**Matching a target maximum zone-centre phonon frequency without LO shift across crystals of space group P4mm**

We search 8 crystals of space group P4mm for one with a maximum zone-centre phonon frequency without LO shift of 332.2 cm⁻¹, within 20.0 cm⁻¹, and calculate each candidate in turn with PBEsol in GPAW 26.7.0. Earlier calculations give the volume per atom for every candidate, as the following table shows.

```
candidate   volume per atom (Å³)
HfTiPb2O6                   13.4
SrTi2PbO6                   12.1
NaAsPI                      29.0
BaIn2Si2                    30.7
Al4CoRh2Ru                  12.8
AlGaIrRu                    13.4
TiAlCuAg                    14.8
NaSr2SiBr                   42.3
```

For crystals of space group P4mm, earlier results link a larger volume per atom to a lower maximum zone-centre phonon frequency without LO shift in most cases, and we pick candidates accordingly.

First comes SrTi2PbO6, with a result of 776.3 cm⁻¹. Too high, so we pick BaIn2Si2, with a larger volume per atom of 30.7 Å³, and get 294.5 cm⁻¹. A straight line through the last two results puts the target at a volume per atom of about 29.2 Å³. Of the crystals left, NaAsPI comes nearest, with 29.0 Å³. It gives 507.8 cm⁻¹. We close the search with three runs done and no hit. The wanted crystal should have a volume per atom between 29.0 Å³ and 30.7 Å³, according to the results and the search rule, but the list of untried candidates holds none in that range. The closest value belongs to BaIn2Si2, at 294.5 cm⁻¹.